# Tuning the volume per atom of TaWMo2Se8 (Pmm2) by biaxial strain in the (010) plane

The task is to determine the biaxial strain in the (010) plane that brings the volume per atom of TaWMo2Se8 (Pmm2) to 20.226 Å³, allowing a deviation of 0.070 Å³. Each run is a PBE+D3(BJ) calculation in VASP 6.6.1. Consider only 0, +1, +2 and +3 %, since runs at any other setting are not possible here.

The first run, at +2 %, gives 20.749 Å³.

The current result is too high. It is known that stretching a crystal usually gives it more volume. The search therefore moves to +1 %, which gives 20.414 Å³.

From the last two runs, a linear estimate gives +0.4 %. The run at the nearest setting, 0 %, yields 20.082 Å³.

Result. Between 0 % and +1 % there is no further setting, and the target 20.226 Å³ lies between their results. Neither is within the tolerance. The best available choice is 0 %, which gives 20.082 Å³. Interpolating linearly, the target corresponds to about +0.4 %.